### Band gap across crystals that contain cadmium

Which of 11 crystals that contain cadmium gives a band gap of 3.559 eV? We accept results within 0.100 eV. Calculations use HSE06 in VASP, one candidate at a time. Structure relaxation was done separately, with PBEsol.

Each candidate comes with a known mean atomic mass, shown here.

| candidate | mean atomic mass (u) |
|---|---|
| MgCdO2 (P-4m2) | 42.2 |
| CrCdO4 (I4_1/amd) | 38.1 |
| ZnCd3Se4 (P3m1) | 89.8 |
| Mg6ZnCdO8 (P4/mmm) | 28.2 |
| CdS (wurtzite) | 72.2 |
| BeCd4Te5 (R3m) | 109.7 |
| CdCuAgSnSe4 (I-4) | 89.8 |
| Ta2CdO6 (P4_2/mnm) | 63.4 |
| ZrCdAu6Se6 (R3) | 132.8 |
| Cd3BN3 (P4/mmm) | 55.7 |
| CdTe (P3_121) | 120.0 |

We pick candidates using earlier results for crystals that contain cadmium. In that group, a higher mean atomic mass mostly means a smaller band gap.

First up is CdCuAgSnSe4, with a band gap of 0.608 eV. The result is below the target. The next candidate should have a lower mean atomic mass. We take CrCdO4, whose mean atomic mass is 38.1 u, and get 3.496 eV. This is the crystal the search was after. It took two runs to find it.